## A search among crystals of space group P3m1 for a wanted minimum direct gap

Among 9 crystals of space group P3m1, which one has a minimum direct gap of 0.559 eV, within 0.060 eV? To answer this, we calculate the minimum direct gap with PBE+D3 in CP2K 2026.2, one candidate after another. For each candidate, the mean nearest-neighbour distance has already been calculated. We collect these values here.

| candidate | mean nearest-neighbour distance (Å) |
|---|---|
| Al2GaP3 | 2.3706 |
| AlBN2 | 1.6552 |
| Zn2CdSe3 | 2.4861 |
| AlBAs2 | 2.2167 |
| CaGaGeH | 2.0944 |
| Ga4TeSe3 | 2.4924 |
| Zn2CdTe3 | 2.6814 |
| AlBPN | 1.7709 |
| AlBP2 | 2.0860 |

The choice is guided by a trend. For crystals of space group P3m1, those with a larger mean nearest-neighbour distance mostly show a smaller minimum direct gap. The starting candidate is Al2GaP3. The value obtained is 2.073 eV. The value is too high. A larger mean nearest-neighbour distance is called for, so Ga4TeSe3 comes next (2.4924 Å). The result is 0.453 eV. Drawing a straight line through the last two points, we expect the target at a mean nearest-neighbour distance of roughly 2.4844 Å. We take Zn2CdSe3 (2.4861 Å), the nearest remaining. The result is 0.735 eV. This search closes without a result after three runs. Its guiding rule and the values found so far point to a mean nearest-neighbour distance above 2.4861 Å and below 2.4924 Å. No candidate left untried lies in that window. The best approach was 0.453 eV, for Ga4TeSe3.